Calculations with PBEsol in Quantum ESPRESSO are used to find the strain along [110] under uniaxial stress at which the transverse strain of BeSe (zinc blende) equals 0.27 % within 0.05 %. The choice is limited to -2.4, -1.2, +1.2 and +2.4 %, since calculations are possible at these settings and at no others.

The search begins at +1.2 %, with a result of -0.26 %. It is known that a crystal that is stretched in one direction usually shrinks across it. Because the current value is too low, the next run used -2.4 % and obtained 0.51 %. A straight line through the last two runs reaches the target at about -1.3 %. The nearest available setting, -1.2 %, gives 0.25 %. This is within the tolerance. The search is complete after three runs.

The table below lists every run described above, in the order in which they were made.

| strain (%) | transverse strain (%) |
|---|---|
| 1.2 | -0.26 |
| -2.4 | 0.51 |
| -1.2 | 0.25 |